One candidate at a time, MACE-MPA-0 calculations in MACE give the surface energy of 9 films with (11-20) faces, with the aim of reaching 0.628 J/m² within 0.020 J/m².

The following table lists the mean nearest-neighbour distance of each candidate, taken from earlier calculations.

| candidate | crystal structure | film | mean nearest-neighbour distance (Å) |
|---|---|---|---|
| Ti2CN(11-20) | R-3m | 8.9 Å | 2.0578 |
| CaCN2(11-20) | R-3m | 7.4 Å | 1.5177 |
| TlBiSe2(11-20) | R-3m | 6.5 Å | 2.9972 |
| KCrS2(11-20) | R-3m | 3.6 Å | 2.5064 |
| SrZrO2(11-20) | R3m | 5.4 Å | 2.1215 |
| CaAlInO4(11-20) | R3m | 8.5 Å | 1.9811 |
| Li2ZnSi3(11-20) | P3m1 | 6.1 Å | 2.4872 |
| MgCd2O3(11-20) | P3m1 | 5.1 Å | 2.0434 |
| Li2AlAuAs2(11-20) | R3m | 4.3 Å | 2.5073 |

Since earlier results for films with (11-20) faces show that those with a larger mean nearest-neighbour distance mostly have a lower surface energy, the mean nearest-neighbour distance of each candidate offered a guide to where its surface energy would lie.

CaCN2(11-20) is calculated first. Its surface energy is 0.717 J/m². This is too high, so a crystal with a larger mean nearest-neighbour distance is next: CaAlInO4(11-20), whose mean nearest-neighbour distance is 1.9811 Å. It gives 0.635 J/m². This matches the target of 0.628 J/m², so the search stops with this crystal.